Find the biaxial strain in the (001) plane that brings the maximum zone-centre phonon frequency without LO shift of BaAl4 (I4/mmm) to 316.66 cm⁻¹ within 0.80 cm⁻¹. Calculations use LDA in GPAW 26.7.0. We may carry out runs at 0, +1.5, +3 and +4.5 % and at no intermediate or additional settings.

At 0 % the result is 344.81 cm⁻¹. The first run, at the outermost setting, gave a value that is too high. With that, the search can only move in one direction. Next comes +3 %, with a result of 318.52 cm⁻¹. The last step went the right way but not far enough, so we go on to +4.5 %. It gives 316.58 cm⁻¹. That lies within the tolerance, and the search is complete after three runs.